Setting the volume per atom of YSc4In3N8 (Pm) by adjustment of biaxial strain in the (001) plane

Calculations with PBEsol in VASP 6.6.1 are used to find the biaxial strain in the (001) plane that brings the volume per atom of YSc4In3N8 (Pm) to 11.881 Å³ within 0.030 Å³. Only the following settings can be evaluated: -1.6, -0.8, 0, +0.8 and +1.6 %.

The search begins at 0 %, which gives 12.112 Å³. The value so far is too high. Since stretching a crystal usually gives it more volume, the next run uses -0.8 %, which gives 11.971 Å³.

The linear estimate based on the last two runs is approximately -1.31 %. The closest setting that can be used is -1.6 %, and it yields 11.831 Å³. The target of 11.881 Å³ lies between the results for the neighbouring settings -1.6 % and -0.8 %, but neither result is within the tolerance. The closest is -1.6 %, with 11.831 Å³. A straight line between the two results reaches the target at about -1.31 %.

A summary of the runs, arranged in the order in which they were made, is given in the following table.

\begin{tabular}{lr}
\hline
strain (\%) & volume per atom (Å³) \\
\hline
0 & 12.112 \\
-0.8 & 11.971 \\
-1.6 & 11.831 \\
\hline
\end{tabular}